## Finding the pressure that gives Nb3VN4 (R-3m) a chosen volume per atom

The pressure is varied until the volume per atom of Nb3VN4 (R-3m), calculated with PET-MAD-S 1.6 in UPET, lies within 0.030 Å³ of 10.085 Å³. The choice is limited to 0, 4, 8 and 16 GPa, since runs are possible only there.

The search starts at 0 GPa, which gives 10.251 Å³. So far the result is too high, and pressure lowers the volume per atom. The search therefore continues with 8 GPa, giving 9.959 Å³. Through the last two results, a straight line meets the target at about 4.5 GPa, so the next run is at 4 GPa. It gives 10.099 Å³. This is within the tolerance, so the search ends after three runs.